Among 10 films with (110) faces, one with an electron affinity of 3.745 eV is sought, within 0.070 eV. The candidates are calculated one by one with PBE in GPAW. The following values of the mean nearest-neighbour distance were calculated earlier. There is one per candidate.

```
candidate        crystal structure    film  mean nearest-neighbour distance (Å)
RbNaICl(110)                  P4mm   9.7 Å                                2.953
Cs2GeF6(110)                 Fm-3m   6.5 Å                                2.114
GaAgSe2(110)                 I-42d   4.3 Å                                2.426
YPbPSe(110)                 P4/mmm   5.9 Å                                2.804
CaSe(110)                rock salt   6.3 Å                                2.929
LiMgAs(110)           half-Heusler   4.4 Å                                2.598
ZnF2(110)                   rutile  13.6 Å                                2.019
AlCuS2(110)                  I-42d   7.5 Å                                2.240
Cs2CaZnBr6(110)              Fm-3m  11.8 Å                                2.833
NaBr(110)                rock salt   8.5 Å                                2.886
```

Earlier results for films with (110) faces show a trend. Those with a larger mean nearest-neighbour distance mostly have a smaller electron affinity. This trend guides the choice of candidates.

1. The first crystal tried is RbNaICl(110), with an electron affinity of 1.870 eV.
2. The result is below the target. The next candidate should have a smaller mean nearest-neighbour distance. That is AlCuS2(110), at 2.240 Å, which gives 3.735 eV.

The search is complete after two runs. This crystal meets the target.